Which of 16 crystals of space group Fd-3m has a volume per atom of 13.43 Å³, within 0.20 Å³? Volume per atom is calculated for one candidate at a time with PBE+U in VASP.

Each candidate is listed with its known mean atomic mass.

```
candidate	mean atomic mass (u)
Mg2Ni2OF6	26.91
Cr2Sb2O7	41.77
Nb2Mn2O7	37.06
Mn2Au2OF6	57.62
Zn2Fe2OF6	33.86
Gd3Co3C	94.37
Mg2Mn2OF6	26.22
Cd2Fe2OF6	42.41
CsNi2F6	40.48
Ni3O4	34.30
Zn2Ni2OF6	34.38
V2Ga2O7	32.12
Mn2In2O7	41.05
Mn2Co2OF6	32.52
Mg2Fe2OF6	26.39
Gd2Zr2O7	55.36
```

For crystals of space group Fd-3m, earlier results indicate that the volume per atom is mostly larger where the mean atomic mass is higher. Candidates are selected accordingly.

1. Nb2Mn2O7 is calculated first. Result: 12.80 Å³.
2. Too low. Next candidate with a higher mean atomic mass: Cr2Sb2O7 (41.77 u), result 12.26 Å³.
3. For Cr2Sb2O7, the deviation from the target increased despite the trend in mean atomic mass. The rule of thumb does not hold in every case. Since the value is below the target, Gd2Zr2O7 is chosen for its higher mean atomic mass (55.36 u). Result: 13.70 Å³.
4. Since the value is above the target, Cd2Fe2OF6 is chosen for its lower mean atomic mass (42.41 u). Result: 13.40 Å³.

This crystal is the one that was looked for.